The task is to find, among 10 crystals of space group P-3m1, one whose minimum direct gap is 4.017 eV within 0.080 eV. The minimum direct gap comes from PBE calculations in CP2K 2026.2, run for one candidate at a time.

The mean atomic mass is already known for every candidate and is listed below.

| candidate | mean atomic mass (u) |
|---|---|
| LaLuAl2O6 | 46.38 |
| Li3Ta2NbO9 | 41.31 |
| K3Ta2NbO9 | 47.74 |
| Na3Ta2NbO9 | 44.52 |
| LuGa2InO6 | 52.52 |
| LaYAl2O6 | 37.78 |
| Rb3Ta2NbO9 | 57.01 |
| MgSnPb4Te6 | 144.78 |
| BaSr2MgSn2O8 | 50.16 |
| KAlMo2O8 | 32.16 |

Among crystals of space group P-3m1, a higher mean atomic mass has mostly gone with a smaller minimum direct gap in earlier results, so the next candidate is chosen accordingly.

The first candidate is Rb3Ta2NbO9, with a minimum direct gap of 1.951 eV. That is too low, so the next pick has a lower mean atomic mass: LaYAl2O6, with 37.78 u. It gives 3.661 eV. A linear estimate from the last two points places the target near a mean atomic mass of 33.78 u. The nearest candidate left is KAlMo2O8 (32.16 u), which gives 4.026 eV. With this result inside the tolerance, the search is complete after three runs.